## Search over biaxial strain in the (0001) plane for a target band gap in KBiTe2 (R-3m)

The task is to find the biaxial strain in the (0001) plane at which the band gap of KBiTe2 (R-3m) reaches 1.12 eV, within 0.01 eV, using PBE calculations in the unnamed code. Runs are possible at -0.8, 0, +0.8 and +1.6 % only, so the answer has to be one of these settings.

With the setting at +1.6 %, the first result is 0.97 eV.

With the first setting already at the limit of the range and its result too low, every remaining candidate lies on one side. Next in line is 0 %, with a result of 1.07 eV.

The last two runs, joined by a straight line, point to about -0.80 %. The run is made at -0.8 %, the nearest available setting, with a result of 1.12 eV.

With this value inside the tolerance, the search stops after three runs.